The question was what biaxial strain in the (001) plane brings the minimum direct gap of MgS (rock salt) to 4.677 eV, give or take 0.030 eV. I searched for the answer with MS2 in GPAW 26.7.0. Runs are possible only at -3, -1.5, 0, +1.5 and +3 %.

I started at -3 % and got 4.929 eV. The value from my first run was too high, and that run had used the last setting available in that direction. That left one side only, so I tried -1.5 % and got 4.802 eV. A straight line through the last two runs reaches the target at about 0.0 %. The nearest setting I could use was 0 %, and it gave 4.682 eV. This is close enough to 4.677 eV, and the search ended with that run.